The question for Mg2Cd3Te4S (Cm) is which strain along [010] under uniaxial stress puts its volume per atom at 32.80 Å³, allowing 0.01 Å³ either way. We find out with PBE calculations in VASP 6.6.1. Only the settings -2.4, -1.6, -0.8 and 0 % were available for the calculations.

The first run, at -2.4 %, gives 32.70 Å³. The value so far is too low. Since stretching a crystal usually gives it more volume, the next setting should lie on the side that corrects this, so we try -0.8 %, which gives 32.89 Å³.

Going by a straight line through the last two runs, the target lies at about -1.56 %. So the next run is at -1.6 %, the nearest possible setting, which gives 32.80 Å³. With this result inside the tolerance, we can stop the search.